Target: a formation energy of −0.1124 eV/atom for CaMg2 (P6_3/mmc), with a tolerance of 0.0007 eV/atom. The setting to vary is the share of Ca replaced by Sr, and the calculations use PBE in VASP. We can only run the calculations at 0, 25, 50, 75 and 100 %.

Run one is at 50 %. It gives −0.1032 eV/atom. Too high so far. To learn which way to move, we add a run at 0 %, which gives −0.1125 eV/atom. This meets the target of −0.1124 eV/atom within the tolerance. The search is complete. The runs, interpolated, would give exactly −0.1124 eV/atom at about 0.5 %.